Here are 8 crystals that contain niobium. We want one whose Young's modulus comes to 256 GPa, within 7 GPa. Candidates are calculated one after another with PET-OMat-S in UPET 0.3.1.

For each candidate, the mean nearest-neighbour distance comes from earlier calculations. They are listed below.

```
candidate            mean nearest-neighbour distance (Å)
Ta3Nb2 (I4/mmm)                                     2.87
ScNbC2 (R-3m)                                       2.26
Nb4Sn3 (I4/mmm)                                     2.94
Ta2Nb4CN2 (C2)                                      2.17
Nb2MnCo3 (P6_3/mmc)                                 2.51
NbCoNiRu (Pmmm)                                     2.65
HfNbW2Si4 (Pmm2)                                    2.58
NbSnBi (Cc)                                         2.93
```

The choice of candidates draws on a trend seen in crystals that contain niobium. There, a larger mean nearest-neighbour distance mostly goes with a lower Young's modulus. First up is Ta3Nb2, with a result of 60 GPa. The result falls short. We turn to a crystal with a smaller mean nearest-neighbour distance: ScNbC2, at 2.26 Å. Its result is 388 GPa. A linear estimate from the last two results points to a mean nearest-neighbour distance near 2.51 Å. The closest remaining candidate is Nb2MnCo3, with 2.51 Å. Its result is 256 GPa. That result is close enough to the target of 256 GPa. The search ends with this crystal.